Goal: a minimum direct gap of 3.4 eV, within 0.1 eV, among 10 crystals of three elements. One candidate per run, calculated with r2SCAN in VASP 6.6.1. The structures were relaxed beforehand with PBEsol. The following table gives the mean atomic mass of every candidate, known in advance.

```
candidate        mean atomic mass (u)
ScCuSe2 (I-42d)                  66.6
TiSiO4 (Pmn2_1)                  23.3
Pb6SeS5 (C2/m)                  123.5
Pb5TeSe4 (R-3m)                 147.9
Zn4HgS5 (R3m)                    62.2
ScTaO4 (P-4m2)                   48.3
Cs2PbO3 (Cmcm)                   86.8
CaCO3 (R-3c)                     20.0
CoBiO3 (R3c)                     63.2
HfTiO4 (R-3m)                    48.4
```

Within crystals of three elements, candidates with a higher mean atomic mass have mostly shown a smaller minimum direct gap in earlier results, which directs the selection. Starting with HfTiO4, the result is 2.2 eV. The result lies below the target, so the search moves to a lower mean atomic mass. CaCO3, at 20.0 u, gives 5.8 eV. Linear estimate: mean atomic mass of about 38.9 u. Nearest remaining candidate: ScTaO4 (48.3 u), giving 3.4 eV. The search stops here, since this crystal matches 3.4 eV.